At what share of Ti replaced by Hf does Ti3VO8 (Cm) reach a lattice parameter c of 6.856 Å, to within 0.010 Å? To find out, we run PBE calculations in CP2K 2026.2 at several settings. Only the following settings are available for runs: 0, 33.3, 66.7 and 100 %.

We start at 0 % and get 6.601 Å. With the first run at the end of the range already too low, every remaining candidate lies on one side. The workflow picks 66.7 % and obtains 6.795 Å. From the last two runs, a linear estimate lands at about 88 %. The closest setting we have is 100 %. There the value is 6.856 Å. That meets the target: at 100 %, the value is 6.856 Å. The search took three runs.